Locating the strain along [0001] under uniaxial stress that yields a desired volume per atom for Ru3Mo2 (P3m1)

This section locates the strain along [0001] under uniaxial stress at which the calculated volume per atom of Ru3Mo2 (P3m1) equals 14.52 Å³, within 0.01 Å³. All runs use r2SCAN in VASP 6.6.1. Calculations are available only at -0.75, 0, +0.75 and +1.5 %.

The search begins at 0 %, with a result of 14.42 Å³. The value obtained so far is too low. It is known that stretching a crystal usually gives it more volume, so the search moves to +1.5 % and obtains 14.53 Å³. The search is complete after two runs, since this value matches the target within the tolerance. Linear interpolation places exactly 14.52 Å³ at roughly +1.364 %.